Finding a target Young's modulus among crystals that contain molybdenum

Question: which of 10 crystals that contain molybdenum has a Young's modulus of 74.7 GPa, within 0.9 GPa? Method: PET-OMat-S+D3(BJ) in UPET 0.3.1, one candidate per run. For each candidate, the volume per atom is known from earlier calculations. The values follow.

<table>
<tr><th>candidate</th><th>structure</th><th>volume per atom (Å³)</th></tr>
<tr><td>WMoTeSe3</td><td>Pmn2_1</td><td>21.07</td></tr>
<tr><td>WMoSe3S</td><td>Cm</td><td>19.31</td></tr>
<tr><td>Mo3TeSe4S</td><td>Cm</td><td>20.18</td></tr>
<tr><td>WMo4S10</td><td>Cm</td><td>17.50</td></tr>
<tr><td>Mo2TeSeS2</td><td>Cm</td><td>19.43</td></tr>
<tr><td>WMo3S8</td><td>Pmm2</td><td>17.53</td></tr>
<tr><td>W3MoTe4Se4</td><td>Pm</td><td>22.44</td></tr>
<tr><td>Al6MoO12</td><td>R-3</td><td>9.12</td></tr>
<tr><td>MoSeS</td><td>R3m</td><td>18.49</td></tr>
<tr><td>Mo4Te3SeS4</td><td>Pm</td><td>20.65</td></tr>
</table>

For crystals that contain molybdenum, the Young's modulus mostly falls as the volume per atom rises. Earlier results show this. The choice of the next candidate follows it.

Starting with Mo3TeSe4S gives 83.3 GPa. The result is above the target. The next candidate should have a larger volume per atom. Mo4Te3SeS4, at 20.65 Å³, gives 74.1 GPa. The crystal meets the target. No further candidates are needed.